At which share of Al replaced by In does the heat capacity at 300 K of AlCuO2 (R-3m) reach 18.8 J/(K·mol of atoms), within 0.1 J/(K·mol of atoms)? I answer this with PBEsol calculations in VASP. I could only run the calculations at 0, 33.3, 66.7 and 100 %.

Starting at 66.7 %, I get 19.6 J/(K·mol of atoms). Too high so far. Since a single run does not fix the direction, I run at 33.3 % as well and get 18.8 J/(K·mol of atoms). That is close enough to the target of 18.8 J/(K·mol of atoms), and the search ends here.